Dependence of the band gap of La2Te2S (R-3m) on biaxial strain in the (0001) plane, with a search for a set value

This section determines the biaxial strain in the (0001) plane at which the band gap of La2Te2S (R-3m) reaches 0.81 eV, within 0.02 eV. The answer is obtained from vdW-DF-cx calculations in SIESTA. Geometries were taken from a prior relaxation with HSE06+D3. The available runs are restricted to the settings -3, -1.5, 0, +1.5 and +3 %.

Starting at 0 %, the calculation returns 1.07 eV.

The value is too high, but one run alone does not indicate the direction of change, so a second run follows at +1.5 %, giving 1.15 eV.

The last step moved away from the target, so the next run is at -1.5 %, on the other side. It gives 0.97 eV.

A linear estimate from the last two runs places the target near -4.2 %. The closest setting available, -3 %, yields 0.80 eV.

This lies within the tolerance, and the search is complete after four runs.